# Finding the biaxial strain in its plane that gives GeSe (single layer) a set ionisation energy

At which biaxial strain in its plane does the ionisation energy of GeSe (single layer) come to 4.52 eV, within 0.02 eV? We find out with PBEsol in GPAW 26.7.0. Only a fixed set of settings is available: -0.8, 0, +0.8 and +1.6 %.

We start at 0 %. The result is 4.27 eV. The result lies too low. A single run cannot show the trend. We test +1.6 % and get 4.53 eV. This is close enough. We end the search here.